Ti (P6/mmm): finding the strain along [0001] under uniaxial stress that gives a chosen mean nearest-neighbour distance

I looked for the strain along [0001] under uniaxial stress at which Ti (P6/mmm) has a mean nearest-neighbour distance of 2.7106 Å, allowing 0.0009 Å either way, and used PET-MAD-S 1.6 in UPET for every run. The settings are limited to -1.5, -0.75, 0, +0.75 and +1.5 %, so any run has to use one of them.

The search began at 0 %, with a result of 2.7061 Å. At this point the result was too low. It is known that stretching a crystal usually moves its atoms apart, and that told me which side to search on. The next setting was +1.5 %, with a result of 2.7159 Å.

A straight line through the last two runs reaches the target at about +0.69 %. The nearest setting available is +0.75 %, and it gave 2.7111 Å. Since this lies within the tolerance, no further runs were needed. The search took three runs in total.